**MgNiBi (half-Heusler): locating a target maximum zone-centre phonon frequency without LO shift as a function of pressure**

For MgNiBi (half-Heusler), the pressure yielding a maximum zone-centre phonon frequency without LO shift of 232.6 cm⁻¹ to within 0.9 cm⁻¹ is sought. PBE calculations with VASP are used for this purpose. The search was confined to the discrete settings 0, 1, 2 and 3 GPa.

A value of 214.8 cm⁻¹ results from the initial calculation at 0 GPa. The value from the first run at an extreme setting was found to be too low, which left settings on one side only. 1 GPa was taken next and gave 221.0 cm⁻¹. A linear estimate from the last two runs places the target near 2.9 GPa, so the closest available setting, 3 GPa, is used next and yields 232.6 cm⁻¹. The target of 232.6 cm⁻¹ is thus met within the tolerance, and no further runs were required.